# Screening crystals that contain selenium for a target density

The task is to find, among 12 crystals that contain selenium, a crystal with a density of 3.20 g/cm³, within 0.20 g/cm³. Candidates are calculated one at a time with PBE+D4 in CP2K. The table below gives the known mean atomic mass of each candidate.

| candidate | structure | mean atomic mass (u) |
|---|---|---|
| MgSe | zinc blende | 51.6 |
| Hg2SeS | P-4m2 | 128.1 |
| Cu2AuAsSe4 | P-42m | 89.4 |
| GaSe | P6_3mc | 74.3 |
| Al2SeS | R3m | 41.2 |
| AuSe | wurtzite | 138.0 |
| GaInSe2 | P-6m2 | 85.6 |
| BiSbTe2Se | C2/m | 133.0 |
| ZnCd5Se3S3 | P3m1 | 80.0 |
| CdSe | WC type | 95.7 |
| Zn2TeSe | P-4m2 | 84.3 |
| As2Te2Se | C2/m | 96.8 |

In earlier results for crystals that contain selenium, the density is mostly higher when the mean atomic mass is higher. This relation is used to select the next candidate.

First, GaSe is calculated. Its density is 5.05 g/cm³. With the result too high, the search turns to a lower mean atomic mass. Al2SeS, with 41.2 u, gives 3.02 g/cm³. This matches the target within the tolerance, so this crystal is the one sought.